**Selecting from single layers by their electron affinities**

The aim of this search is to find which of 10 single layers has an electron affinity of 5.07 eV, within 0.05 eV. The electron affinity is calculated with PBE+D3(BJ) in GPAW 26.7.0 for one candidate at a time. The band gap of each candidate, known from earlier calculations, is listed in the table below.

```
candidate,band gap (eV)
NiBr2,0.8
CdHgBr4,2.3
Zr2Hf2Se3S5,0.6
Mg2BrCl3,5.6
ZnPbSe2,1.4
Bi4Te3Se3,0.9
SiGeP2,1.7
Zr2HfSe6,0.4
CdGeI4,2.0
HfCdCl6,3.7
```

Among single layers, earlier results show that those with a larger band gap mostly have a smaller electron affinity. This trend guided the choice of candidates.

The first candidate is HfCdCl6, and its electron affinity comes out as 4.26 eV. The value falls short of the target, and the search therefore moves to a smaller band gap. For CdHgBr4, with a band gap of 2.3 eV, the result is 4.69 eV. A straight line through the last two results puts the target at a band gap of about 1.1 eV. Of the remaining candidates, Bi4Te3Se3 comes nearest, with 0.9 eV, and it gives 4.61 eV. Against the rule of thumb, Bi4Te3Se3 lies further from the target than the previous candidate. Evidently the band gap is not all that counts, and further candidates are considered. Since the result lies below the target, the next candidate should have a smaller band gap. This is Zr2HfSe6, with 0.4 eV, and its calculation gives 5.09 eV. With this result the search is complete: this crystal is the one that was looked for, and it took four runs to find it.